### Searching crystals that contain arsenic for a target band gap

Among 11 crystals that contain arsenic, we seek one whose band gap is 1.096 eV, within 0.090 eV. Calculations with HSE06@PBE in GPAW check the candidates one at a time. The atom positions and cell shapes come from an earlier relaxation with PBEsol. Here are the candidates with their mean atomic mass, which is already known.

```json
[
  {"candidate": "Al2Ga2AsP3", "structure": "Cm", "mean atomic mass (u)": 45},
  {"candidate": "Na3AsS3", "structure": "R3c", "mean atomic mass (u)": 34},
  {"candidate": "Ba2ZnAs2", "structure": "Ibam", "mean atomic mass (u)": 98},
  {"candidate": "Al3InAs2P2", "structure": "I2_12_12_1", "mean atomic mass (u)": 51},
  {"candidate": "K2Be2BiAs", "structure": "P-6m2", "mean atomic mass (u)": 63},
  {"candidate": "Ga4Sb2AsP", "structure": "Cm", "mean atomic mass (u)": 79},
  {"candidate": "Al3InAs3N", "structure": "Cm", "mean atomic mass (u)": 54},
  {"candidate": "GaIn3As2P2", "structure": "Cm", "mean atomic mass (u)": 78},
  {"candidate": "Li6NbAsO8", "structure": "P2", "mean atomic mass (u)": 21},
  {"candidate": "Al4In6SbAs8P", "structure": "P1", "mean atomic mass (u)": 77},
  {"candidate": "B3AsP2", "structure": "I-4m2", "mean atomic mass (u)": 28}
]
```

Among crystals that contain arsenic, a higher mean atomic mass mostly goes with a smaller band gap, according to earlier results. The search uses this to pick the next candidate.

1. We start with K2Be2BiAs. The result is 0.853 eV.
2. To bring the value up, we need a lower mean atomic mass. Al3InAs3N has 54 u and gives 1.121 eV.

The result is within the tolerance of the target value. This crystal is the answer.